### Identifying a candidate with the required volume per atom among crystals of space group Cm that contain arsenic

Which of 11 crystals of space group Cm that contain arsenic has a volume per atom of 26.8 Å³, within 0.4 Å³? To answer this, candidates are calculated one after another using r2SCAN in VASP. The search is guided by the mean atomic mass, which is already known for all candidates:

| candidate | mean atomic mass (u) |
|---|---|
| Al3In2As4N | 62 |
| Al3In3As5P | 69 |
| Al4GaSb4As | 74 |
| Al2AsN | 36 |
| AlGa2Cd3As3Se3 | 80 |
| Ga2AsN | 57 |
| Al4AsN3 | 28 |
| In6AsP5 | 77 |
| AlGa5Sb4As2 | 84 |
| Al3SbAs2 | 59 |
| In2AsN | 80 |

For crystals of space group Cm that contain arsenic, previous results indicate that the volume per atom is mostly larger where the mean atomic mass is higher, and the search makes use of this.

First to be calculated is Al3In3As5P, with a volume per atom of 25.0 Å³.

The result lies below the target. The next choice, In6AsP5, has a higher mean atomic mass of 77 u and gives 26.2 Å³.

Since the result is below the target, AlGa2Cd3As3Se3 is chosen next for its higher mean atomic mass of 80 u. Its result is 25.5 Å³.

With AlGa2Cd3As3Se3 the value drifted away from the target instead of approaching it. This indicates that the mean atomic mass is not the whole story, and the search continues. With the value below the target, a candidate with a higher mean atomic mass is needed, and AlGa5Sb4As2 (84 u) gives 26.8 Å³.

This crystal is therefore the one being looked for.